It is to be determined at which share of As replaced by P the lattice parameter a of AlGa3SbAs3 (Cm) reaches 7.0699 Å, within 0.0100 Å. This is answered by calculations with PET-OMAD-S in UPET 0.3.1. No setting other than 0, 33.3, 66.7, 83.3 and 100 % can be used in a run.

The initial setting is 100 %, for which the calculation gives 6.8424 Å. With the first run made at a limit of the range and its value too low, settings on only one side are left for consideration. 66.7 % is selected next. The result is 6.9161 Å. The direction of the last step was correct, but its size was too small. A further step to 0 % gives 7.0691 Å. The search therefore ends, the target of 7.0699 Å having been reached within the tolerance after three runs.